Question: at which biaxial strain in the (100) plane does the volume per atom of GaIn2SbAs2 (Cm) reach 29.385 Å³, within 0.050 Å³? Answered by calculations with PET-OMat-S in UPET 0.3.1. Only the settings -0.8, 0, +0.8 and +1.6 % are available for calculation.

The first run is at 0 % and gives 29.692 Å³.

Result so far: too high. Known relation: stretching a crystal usually gives it more volume. Next setting accordingly: -0.8 %. Value: 29.370 Å³. This is close enough to the target, and the search ends here after two runs.